### Exercise: the lattice parameter a of Nb5CN4 (P-6m2) as a function of the pressure

The task in this exercise is to find the pressure that brings the lattice parameter a of Nb5CN4 (P-6m2) to 2.9412 Å, to within 0.0020 Å, using PBEsol as implemented in VASP 6.6.1. Calculations are available only at the following settings: 0, 3, 6 and 12 GPa.

The first run, at 0 GPa, gives 2.9517 Å.

Recall that pressure usually shortens the lattice parameters. The value so far being too high, the next run takes 6 GPa, and the result is 2.9328 Å.

Next, a straight line through the two latest points suggests about 3.3 GPa. The nearest available choice, 3 GPa, yields 2.9421 Å.

Here the result meets the target within the tolerance, and the search is complete after three runs.